### A target mean nearest-neighbour distance among crystals that contain platinum

Which crystal, of 15 crystals that contain platinum, reaches a mean nearest-neighbour distance of 2.57 Å, within 0.01 Å? Candidates are calculated singly with EAM in LAMMPS.

Known mean atomic mass of the candidates:

| candidate | mean atomic mass (u) |
|---|---|
| CuPtMo6 (Pm-3) | 104 |
| Fe3Ni3Pt (R3m) | 77 |
| Fe4Ni3Pt (Cmmm) | 74 |
| PdPt3 (Cmmm) | 173 |
| AuPt (Cmme) | 196 |
| CoNiPt2 (I4/mmm) | 127 |
| FeNi5Pt2 (P4/mmm) | 92 |
| Fe6CoPt5 (P4/mmm) | 114 |
| FePd4Pt3 (I4/mmm) | 133 |
| Fe2Co2NiPt (Amm2) | 81 |
| AlNiCuPt (F-43m) | 86 |
| NiCu4Ag2Pt (P4/mmm) | 90 |
| Al6CoPt3 (P3m1) | 81 |
| Ag2Pt (I4/mmm) | 137 |
| Fe6CoPt (P4/mmm) | 74 |

For crystals that contain platinum, earlier results link a higher mean atomic mass to a larger mean nearest-neighbour distance in most cases, which helps pick the next candidate.

1. The search starts with Fe6CoPt, which gives 2.45 Å.
2. Below the target. Fe6CoPt5 has a higher mean atomic mass, 114 u, and gives 2.57 Å.

After two runs, Fe6CoPt5 reaches the target with 2.57 Å.